# Using share of Ti replaced by Co to adjust the volume per atom of Ti (fcc)

For Ti (fcc), the volume per atom depends on the share of Ti replaced by Co. We look for the setting that gives 10.528 Å³, within 0.300 Å³, using PBEsol in GPAW. Only a fixed set of settings can be run: 0, 25, 50 and 100 %.

Our first run is at 50 %. It yields 12.729 Å³. That is too high. One run does not show which way to go, so a second run follows at 0 %. It gives 16.636 Å³.

A straight line through the last two runs reaches the target at about 78 %. The nearest available setting is 100 %, which gives 10.490 Å³. This is within the tolerance of the target, so the search ends after three runs.

Here are all the runs from this text, set out in order. The first row is the first run made.

```
share replaced (%)  volume per atom (Å³)
50                                12.729
0                                 16.636
100                               10.490
```